For GaP (zinc blende), the band gap depends on biaxial strain in the (111) plane. The aim is a value of 1.43 eV, within 0.02 eV. The calculations are done with LDA in Elk 10.4.9. Before these calculations, the structures were relaxed. The method for that step was PBEsol. The settings at which a calculation may be performed are restricted to -3, -2, -1 and 0 %.

The first run is at −2 %. It gives 1.24 eV. The result falls short of the target. A second run is needed to find the direction. At −1 % the value is 1.36 eV. A linear estimate from the last two runs points to about −0.4 %. The run at 0 % is the nearest possible. Its value is 1.43 eV. This is within the tolerance. The search ends here.